## CoS2 (Pa-3): pressure required for a given density

At which pressure does the density of CoS2 (Pa-3) come to 5.17 g/cm³, within 0.01 g/cm³? This is determined by calculations with MACE-MPA-0 in MACE. Calculations are restricted to the settings 0, 1.5, 3 and 4.5 GPa.

The initial calculation is made at 0 GPa and returns 5.03 g/cm³. Status: the value is too low. It is known that pressure raises the density. Setting 1.5 GPa lies on the side this indicates, and its result is 5.07 g/cm³. By a linear estimate the target lies at about 5.2 GPa. The nearest setting, 4.5 GPa, is run next and gives 5.16 g/cm³. This agrees with the target within tolerance, which ends the search.